We search 9 crystals of space group Cmmm for a maximum atomic spin moment of 2.63 μB, allowing 0.09 μB. The candidates are calculated one after another with WC, using FLEUR. Before these calculations, the structures had been relaxed with PBEsol. For each candidate the density of states near the Fermi level is already known from earlier calculations:

| candidate | DOS within 0.2 eV of the Fermi level (states/eV per atom) |
|---|---|
| MnCo2Pt5 | 1.03 |
| MnCo2Ni5 | 1.18 |
| Mn2AlB2 | 0.52 |
| FeCo | 0.89 |
| TaVO4 | 0.54 |
| MnPt7 | 1.21 |
| Fe3Ni | 1.15 |
| NbVO4 | 0.54 |
| MnCo2Pd5 | 0.94 |

Among crystals of space group Cmmm, a higher density of states near the Fermi level mostly goes with a larger maximum atomic spin moment, according to earlier results. We use this to choose the next candidate. The search starts with MnPt7, which gives 3.63 μB. This is too high, so the next candidate should have a lower density of states near the Fermi level: MnCo2Pd5, with 0.94 states/eV per atom. It gives 3.55 μB. To bring the value down, we pick a crystal whose density of states near the Fermi level is lower: NbVO4, at 0.54 states/eV per atom. The result is 1.38 μB. This is too low, so the next candidate should have a higher density of states near the Fermi level: FeCo, with 0.89 states/eV per atom. It gives 2.57 μB. No further crystals need to be checked, since this one is within the tolerance of the target.